At which strain along [11-20] under uniaxial stress does ZrTi5 (P-6m2) reach a volume per atom of 18.63 Å³, within 0.01 Å³? We answer that by running PET-MAD-S 1.6 calculations in UPET 0.3.1. The runs are limited to 0, +1, +2 and +3 %, with nothing in between.

At 0 %, the result is 18.49 Å³. So far the result is too low. The physics helps here: stretching a crystal usually gives it more volume. Following that, we pick +2 %, which comes out at 18.58 Å³. A straight line through the last two runs hits the target at about +3.1 %. The nearest setting we can use is +3 %, which gives 18.63 Å³. This is close enough to 18.63 Å³, within the tolerance, so the search is done after three runs.